For SiGe3O8 (R-3), the volume per atom is to be brought to 8.75 Å³ within 0.03 Å³ by choosing the biaxial strain in the (0001) plane. Runs use SevenNet-l3i5 in SevenNet. Calculations are limited to -2.4, -1.2, 0, +1.2 and +2.4 %.

A first run is made at -2.4 %. It gives 8.33 Å³. So far the result is too low. It is known that stretching a crystal usually gives it more volume. The search therefore moves to -1.2 %, which gives 8.46 Å³. The last two runs, joined by a straight line, point to about +1.5 %. The run is made at +1.2 %, the nearest setting, and gives 8.74 Å³. This is close enough, and the search ends.